The aim is a strain normal to the plane of -0.386 % for SrSe (rock salt), within 0.090 %, and the setting to vary is the biaxial strain in the (001) plane. Each run is an r2SCAN calculation in GPAW. Keep in mind that the only settings I am able to compute are -3, -1.5, +1.5 and +3 %.

Starting at -1.5 %, I find 0.457 %.

I have a value that is too high. Because a crystal that is stretched in a plane usually gets thinner across it, the next setting to try is +3 %, and it yields -0.871 %.

If the value changed linearly, the target would be reached at about +1.4 %. The closest available setting is +1.5 %. It gives -0.444 %.

This is close enough to the target of -0.386 %, and the search ends after three runs.